# Searching among crystals of space group I-4 for a crystal with a chosen band gap

Among 13 crystals of space group I-4, one with a band gap of 4.283 eV within 0.200 eV is sought. The calculations use PBE in CP2K 2026.2, one candidate at a time.

Each candidate's formation energy, taken from earlier calculations, appears in the following table.

| candidate | formation energy (eV/atom) |
|---|---|
| Al2GaInN4 | -0.7815 |
| SiGe2PbN4 | 0.0780 |
| TaOsBi2O8 | -1.4586 |
| Zr2SiGeO8 | -2.7573 |
| TiSnSe4 | -0.5601 |
| TaOsAs2O8 | -1.2252 |
| BAsO4 | -1.5452 |
| LiCdAsO4 | -1.4046 |
| Cd2SiGeAs4 | -0.1186 |
| CsLiWO4 | -2.3449 |
| ZrHfSiGeSe8 | -0.6349 |
| GaPO4 | -2.0558 |
| VAlSn2O8 | -1.8531 |

Guiding the choice is a rule from earlier results for crystals of space group I-4: as formation energy rises, band gap mostly falls.

Starting with CsLiWO4, the calculation gives 4.707 eV. Too high. Next is GaPO4, whose formation energy of -2.0558 eV/atom is higher, with a result of 4.520 eV. Joining the last two results by a straight line gives a formation energy of about -1.6894 eV/atom. BAsO4, with -1.5452 eV/atom, is nearest among those left and yields 4.365 eV. With this result the crystal that was looked for has been found.